**Target degree of spin polarisation near the Fermi level among crystals that contain vanadium**

Which of 8 crystals that contain vanadium has a degree of spin polarisation near the Fermi level of 98.4 %, within 3.0 %? Candidates are calculated one at a time with PBE in ABINIT. Before these calculations, each structure was relaxed with PBEsol. Known mean atomic mass for all candidates:

\begin{tabular}{lrr}
\hline
candidate & structure & mean atomic mass (u) \\
\hline
KVO2 & P4/mmm & 31 \\
VNiSi & half-Heusler & 46 \\
VPtSi & half-Heusler & 91 \\
VSiC2 & P3m1 & 26 \\
VSnS4 & Cmmm & 50 \\
ZrVN2 & P-3m1 & 43 \\
Ti3VO6 & Pm & 29 \\
Ba2NbVO6 & P4/mmm & 51 \\
\hline
\end{tabular}

Among crystals that contain vanadium, earlier results show that a higher mean atomic mass mostly goes with a higher degree of spin polarisation near the Fermi level. This guides the choice of candidates.

Run 1: VSnS4, giving 69.0 %.

This is too low, so the next candidate has a higher mean atomic mass: Ba2NbVO6, with 51 u. It gives 54.3 %.

The result for Ba2NbVO6 moved away from the target, against the rule of thumb, so mean atomic mass is not all that counts. The search continues. Next, with a higher mean atomic mass: VPtSi (91 u), giving 96.9 %.

VPtSi meets the target with 96.9 %.